Picking a crystal by substitution energy among mercury-doped crystals

In this exercise, the substitution energy of 10 mercury-doped crystals is calculated one at a time with PBEsol in VASP 6.6.1 until one comes within 0.20 eV of 1.04 eV.

For each candidate, the change in volume per atom was obtained in earlier calculations. The values are collected here.

```
candidate	crystal structure	defect	change in volume (%)
Ti3Al8Mo	Imm2	Hg-doped, cell of 24 atoms	1.346
AlGaAsN	R3m	Hg-doped, cell of 28 atoms	2.283
LiTaO3	R3c	Hg-doped, cell of 40 atoms	4.603
AlGaO3	R-3	Hg-doped, cell of 40 atoms	2.844
LuCu2O4	I4_1/a	Hg-doped, cell of 28 atoms	3.402
NaF	rock salt	Hg-doped, cell of 32 atoms	4.065
Al4GaSb5	Imm2	Hg-doped, cell of 30 atoms	0.697
GaInAsP	P3m1	Hg-doped, cell of 32 atoms	-0.549
InBP2	R3m	Hg-doped, cell of 28 atoms	-1.439
Ba2ZnSb2	Ibam	Hg-doped, cell of 30 atoms	1.130
```

In earlier results for mercury-doped crystals, crystals with a larger change in volume per atom mostly show a higher substitution energy. That is the rule used here to select candidates.

The search begins with Hg-doped AlGaO3, whose substitution energy is 6.43 eV.

With the value above the target, Hg-doped InBP2 is chosen for its smaller change in volume per atom of -1.439 %. It yields 0.27 eV.

Drawing a straight line through the last two results gives a change in volume per atom of about -0.904 %. The closest remaining candidate is Hg-doped GaInAsP, at -0.549 %, which gives 0.88 eV.

This crystal matches the target of 1.04 eV within the tolerance, so it is the one we were looking for.